## Search among crystals that contain boron for a given minimum direct gap

Target: a minimum direct gap of 2.90 eV, within 0.09 eV, among 10 crystals that contain boron. Each candidate is calculated separately with PBE in CP2K. Table: mean nearest-neighbour distance of the candidates, from earlier calculations.

```
candidate        mean nearest-neighbour distance (Å)
MgTiB2O6 (R-3)                                1.5278
AlBAsN (R3m)                                  1.8051
B2SbAs (R3m)                                  2.1403
LuBO3 (R-3c)                                  1.5646
InBN2 (P3m1)                                  1.7208
AlBN2 (P-6m2)                                 1.6683
AlGaBAs3 (P3m1)                               2.2923
LiBS2 (I-42d)                                 2.0677
Sc2InBN4 (P3m1)                               1.9198
MgB2C2 (Pnnm)                                 1.7331
```

Trend for crystals that contain boron from earlier results: larger mean nearest-neighbour distance, mostly smaller minimum direct gap. The search follows this trend. First, InBN2 is calculated, giving 0.77 eV. The result is too low. MgTiB2O6, with a smaller mean nearest-neighbour distance of 1.5278 Å, follows and gives 2.82 eV. This crystal satisfies the tolerance for the target value 2.90 eV, which ends the search after two runs.